Target: a basal-plane product of resistivity and mean free path of 13.72 ×10⁻¹⁶ Ω m² ± 0.07 ×10⁻¹⁶ Ω m² for Ti (hcp), by adjusting the biaxial strain in the (0001) plane. Calculations: r2SCAN, the unnamed code. Only the settings -1.6, -0.8, 0, +0.8 and +1.6 % are available for runs.

The search begins at +1.6 %, with a result of 12.34 ×10⁻¹⁶ Ω m². Since the first run already sat at the end of the range and fell short of the target, only settings on one side are left. Next is +0.8 %: 12.79 ×10⁻¹⁶ Ω m².

A straight line through the last two runs reaches the target at about -0.85 %. The nearest available setting is -0.8 %, which gives 13.51 ×10⁻¹⁶ Ω m². A linear estimate from the last two points puts the target near -1.27 %. We run at -1.6 %, the closest setting, and get 13.70 ×10⁻¹⁶ Ω m². That is close enough to the target of 13.72 ×10⁻¹⁶ Ω m², and no further runs are needed.